Among 12 crystals of space group I-4, I looked for one with a band gap of 2.672 eV, within 0.100 eV. I calculated the band gap with PBE in VASP, one candidate at a time. Earlier calculations give the volume per atom for all candidates. I list them below.

| candidate | volume per atom (Å³) |
|---|---|
| ZnGa2Te4 | 31.6 |
| InAgW2O8 | 12.8 |
| Si9Pb | 22.0 |
| GaCuBSe4 | 21.0 |
| GeSn5N8 | 14.7 |
| SiO2 | 16.6 |
| Mg4NbInO8 | 14.1 |
| Be2SiGeAs4 | 19.8 |
| LiAlSi2N4 | 9.8 |
| LaTaSi2O8 | 10.9 |
| GaCuBS4 | 17.8 |
| GaCuBTe4 | 26.6 |

In my earlier results for crystals of space group I-4, those with a larger volume per atom mostly have a smaller band gap. I used this to guide the choice, but only within crystals of space group I-4. First I calculated ZnGa2Te4 and got 1.012 eV. Since the result was too low, the next candidate needed a smaller volume per atom. I chose Si9Pb, with 22.0 Å³, and got 0.497 eV. Si9Pb did not follow the rule of thumb: its result moved away from the target. So the volume per atom is only part of the picture, and the search continued. To bring the value up, I turned to a crystal with a smaller volume per atom. That was Mg4NbInO8, at 14.1 Å³, which gave 2.676 eV. That matches the target of 2.672 eV within the tolerance, which makes this crystal the one sought. The search took three runs.